This section reports on a search for the pressure at which AlBAs2 (R3m) attains a volume per atom of 16.5 Å³, with a tolerance of 0.1 Å³. All runs use PBEsol in GPAW 26.7.0. Only the settings 0, 5, 10, 15 and 20 GPa are open to calculation in the present work.

The initial run was made at 5 GPa and produced 17.3 Å³.
It is established that pressure lowers the volume per atom. Given that the value so far is too high, the next setting to examine is 10 GPa, and its result is 16.5 Å³.
The result is within the tolerance, so no further runs are required.